The aim is to find the share of Pt replaced by Co that brings the volume per atom of FeNi2Pt (Pm) to 11.991 Å³ within 0.090 Å³. We calculate this with r2SCAN in VASP 6.6.1. We compute this quantity only at 0, 33.3, 66.7 and 100 %.

Starting at 33.3 %, we obtain a value of 11.812 Å³.

This lies below the target, and one point cannot show how the value changes, so a second run follows at 0 %. It gives 12.256 Å³. The results for 0 % and 33.3 % enclose the target of 11.991 Å³, but the available settings do not allow a closer approach. The nearest result comes from 33.3 % and equals 11.812 Å³. Linear interpolation gives an estimate of about 20 % for the target.